I look among 12 crystals that contain strontium for one with a volume per atom of 17.442 Å³ within 0.400 Å³, calculating each candidate in turn with r2SCAN in VASP.

I already have the mean atomic mass for every candidate, as listed here.

| candidate | structure | mean atomic mass (u) |
|---|---|---|
| RbSrCO3F | P-6m2 | 36 |
| SrCaNb2O6 | Fm-3m | 41 |
| SrTi2SnO6 | Fm-3m | 40 |
| SrLi2Si2 | I4/mmm | 32 |
| Sr2PtSeO6 | C2/m | 55 |
| Sr2ZrHfP4 | Imma | 71 |
| Sr4Te3S | Pm-3m | 96 |
| SrAl2Ge2 | P-3m1 | 57 |
| SrCu4CS | P-6m2 | 55 |
| BaSrHfTiO6 | F-43m | 55 |
| Sr3ZrRuO7 | I4mm | 47 |
| SrZrO3 | I4/mcm | 45 |

My choice was guided by earlier results for crystals that contain strontium. In these, a higher mean atomic mass mostly comes with a larger volume per atom.

1. I start with Sr3ZrRuO7, whose volume per atom comes out at 14.126 Å³.
2. The last result falls short, so I turn to SrCu4CS, whose mean atomic mass of 55 u is higher. This gives 17.290 Å³.

It matches the target of 17.442 Å³, so the search ends with this crystal.